Searching crystals of space group R3 for a target band gap

The aim here is to find, among 13 crystals of space group R3, one with a band gap of 3.048 eV to within 0.100 eV. Each candidate gets its own PBEsol calculation in the unnamed plane-wave code, one after the other. Earlier calculations already give the mean nearest-neighbour distance of each candidate, listed below.

| candidate | mean nearest-neighbour distance (Å) |
|---|---|
| Zn4Si3GeO12 | 1.83 |
| Li2BiSbO6 | 2.03 |
| LuAl2GaO6 | 1.93 |
| HfZn2SnO6 | 2.03 |
| MgZn3Cd2O6 | 2.00 |
| Ce2SnPbO6 | 2.24 |
| CrIr3Si4 | 2.37 |
| Gd3GaO6 | 2.10 |
| Cd2SiGeO6 | 1.89 |
| SrSiAs | 2.68 |
| InNi2BiO6 | 1.99 |
| LaSc2RuO6 | 2.06 |
| Ru4Si3Pb | 2.44 |

For crystals of space group R3, past results suggest that a smaller band gap usually comes with a larger mean nearest-neighbour distance. We pick candidates with that in mind.

The first candidate is CrIr3Si4, and it gives 0.000 eV.

Too low. Going to a smaller mean nearest-neighbour distance, we tried Zn4Si3GeO12 (1.83 Å) and got 3.082 eV.

This is the one we were looking for, found after two runs.